Search over biaxial strain in the (001) plane for Ga3InSb2As2 (Pm). Target density: 5.380 g/cm³ ± 0.010 g/cm³. Method PBE, program VASP. Only -3, -2, -1 and 0 % are open for calculation.

The starting run, at −3 %, yields 5.461 g/cm³. As stretching a crystal usually lowers its density, a value that is too high calls for a step toward −1 %. That run gives 5.304 g/cm³.

The last two runs put the target at about −2.0 % on a straight line. The closest setting, −2 %, gives 5.383 g/cm³. The target is met within tolerance after three runs. No further runs.